Picking a crystal from crystals of three elements by its density

Which of 12 crystals of three elements has a density of 6.235 g/cm³, within 0.100 g/cm³? To find out, the density is calculated with PBE in GPAW 26.7.0, one candidate at a time. The following table gives the known mean atomic mass for every candidate.

```
candidate  structure  mean atomic mass (u)
HfTiGe2         Pmma                  92.9
KAlO2          Fd-3m                  24.5
HfGa5Co       P4/mmm                  83.7
Ta3AlCo8         R3m                  86.8
Nb2TeC          Imm2                  81.4
AlTlBi2       P4/mmm                 162.3
ZrTaSi2       Pmc2_1                  82.1
HfTiSe4           Pc                  90.4
InAg5Sn2        Pmm2                 111.4
ZrTiGe2        P-6m2                  71.1
CdCuAg          Cmcm                  94.6
AlCu2Ag      Heusler                  65.5
```

Past results for crystals of three elements suggest that a higher mean atomic mass mostly comes with a higher density. The search leans on that tendency when picking candidates.

The first candidate is HfTiGe2, and its density comes out at 8.730 g/cm³.

The value lies above the target. A lower mean atomic mass is needed, and ZrTiGe2, with 71.1 u, gives 6.193 g/cm³.

The result sits close enough to the target to settle the matter, and the search ends with this crystal after two runs.